Target: a Fermi velocity of 4.44 ×10⁵ m/s (tolerance 0.02 ×10⁵ m/s) for CoAg3 (P-6m2), to be reached by adjusting the biaxial strain in the (0001) plane. Method PBE, code GPAW 26.7.0. No settings other than -2, -1, 0, +1 and +2 % can be run.

Run 1, at -2 %: 4.73 ×10⁵ m/s. Too high at the extreme setting, so the next run moves inward. At -1 % the result is 4.66 ×10⁵ m/s. The last two results, joined by a straight line, reach the target at about +2.1 %. At +2 %, the nearest available setting, the result is 4.33 ×10⁵ m/s. A linear estimate from the last two runs puts the target near +1.0 %. The next run is at +1 %, the closest setting available, and gives 4.45 ×10⁵ m/s. This is within the tolerance, and the search ends after four runs.